**Finding the strain along [0001] under uniaxial stress that gives VFeC (P3m1) a chosen volume per atom**

The aim is to find the strain along [0001] under uniaxial stress that brings the volume per atom of VFeC (P3m1) to 10.32 Å³ within 0.01 Å³. We calculate this with revPBE in VASP 6.6.1. We compute this quantity only at -0.8, 0, +0.8 and +1.6 %.

At 0 %, the calculation yields 10.37 Å³.

So far the value is too high. The known trend that stretching a crystal usually gives it more volume points toward −0.8 %, and the run there produces 10.32 Å³. This result lies within the tolerance, and the search ends.